Finding a crystal with a set shear modulus among crystals that contain sulfur

Among 17 crystals that contain sulfur, we look for one with a shear modulus of 6 GPa within 1 GPa. rVV10 calculations in the unnamed code handle one candidate after the other.

From earlier calculations, the formation energy of every candidate is known:

| candidate | structure | formation energy (eV/atom) |
|---|---|---|
| Sn4SeS7 | P3m1 | −0.47 |
| InBiTeS2 | Pm | −0.41 |
| Nb3SnS8 | P-3m1 | −0.93 |
| C4S3F4 | P-1 | −0.53 |
| TiSn2TeSeS4 | Cm | −0.61 |
| Hg3Sb2S2Cl8 | C2/m | −0.81 |
| Ag2C2SN2O | Pm | −0.04 |
| TiPdS4 | P2/m | −0.82 |
| ZnHg2S3 | P1 | −0.37 |
| PbBi2Te2S2 | R-3m | −0.44 |
| NiSbS3 | C2/m | −0.22 |
| C4S3Br4 | P-1 | 0.02 |
| Cr2SiGeS6 | R3 | −0.65 |
| HgGeS | P3m1 | −0.23 |
| PtSnSe2S2 | P3m1 | −0.38 |
| ZrTiSe5S | Pm | −0.94 |
| TaMoS4 | P-6m2 | −1.05 |

Earlier results for crystals that contain sulfur show that those with a higher formation energy mostly have a lower shear modulus. This guides the choice among the candidates.

For TiPdS4, the first candidate, the calculation yields 22 GPa. Too high, so we choose NiSbS3, whose formation energy is higher at −0.22 eV/atom. Its result is 13 GPa. To bring the value down, the next candidate is C4S3Br4, with a higher formation energy of 0.02 eV/atom. It gives 6 GPa. This is the crystal the search looks for, so the search stops.